The task was to determine at which biaxial strain in the (0001) plane CdTe (wurtzite) has a volume per atom of 34.975 Å³ to within 0.070 Å³. I answered it with PBE runs in ABINIT. Only the settings -3, -2, -1 and 0 % are open to me for calculations.

At 0 %, the first result was 36.322 Å³.

The last value was too high. Because stretching a crystal usually gives it more volume, I chose -2 % for the next run, and it gave 35.401 Å³.

A straight line through the last two runs reaches the target at about -2.9 %. The nearest available setting is -3 %, which gave 34.946 Å³.

The result lies within the tolerance of the target, so no further runs are needed.